The aim is to find the share of Ta replaced by Nb that brings the density of Ta3N5 (Cmcm) to 7.042 g/cm³ within 0.200 g/cm³. We calculate this with PBEsol in Quantum ESPRESSO. We compute this quantity only at 0, 33.3, 66.7, 83.3 and 100 %.

At 83.3 %, the calculation yields 6.446 g/cm³. Being too low, this result needs a second run to indicate the direction. At 66.7 %, we obtain 7.167 g/cm³. This run satisfies the tolerance and completes the search. An interpolation between the calculated points reaches 7.042 g/cm³ exactly at about 69.6 %.